Which of 9 films with (100) faces has a work function of 5.307 eV, within 0.060 eV? This was determined by calculating the work function of one candidate at a time in Quantum ESPRESSO with PBEsol.

For each candidate, mean nearest-neighbour distance is already known from earlier calculations and is listed here:

\begin{tabular}{lrrr}
\hline
candidate & crystal structure & film & mean nearest-neighbour distance (Å) \\
\hline
PdPtSiGe(100) & Pmn2\_1 & 7.1 Å & 2.40 \\
NiSi(100) & Pnma & 7.7 Å & 2.26 \\
Al6CuRu2(100) & C2/m & 8.4 Å & 2.55 \\
VRuO4(100) & Cmmm & 13.0 Å & 1.88 \\
Li2Sn5(100) & P4/mbm & 5.1 Å & 2.90 \\
FeCoB2(100) & Pmn2\_1 & 4.5 Å & 1.93 \\
HfNiGe2(100) & Pmn2\_1 & 7.8 Å & 2.47 \\
CoNiCu(100) & C2/m & 12.2 Å & 2.43 \\
MnCoB2(100) & Pmn2\_1 & 4.5 Å & 1.94 \\
\hline
\end{tabular}

The choice was guided by a trend seen in earlier results for films with (100) faces: a larger mean nearest-neighbour distance mostly comes with a smaller work function.

Starting with Al6CuRu2(100), a value of 3.891 eV is found.

The value is too low. A candidate with a smaller mean nearest-neighbour distance, FeCoB2(100) at 1.93 Å, was calculated next and yields 5.219 eV.

The linear estimate based on the last two points gives a mean nearest-neighbour distance of about 1.89 Å. Among the candidates not yet calculated, VRuO4(100) is closest at 1.88 Å. It gives 5.324 eV.

This is therefore the crystal that was being looked for, with the target of 5.307 eV met within tolerance.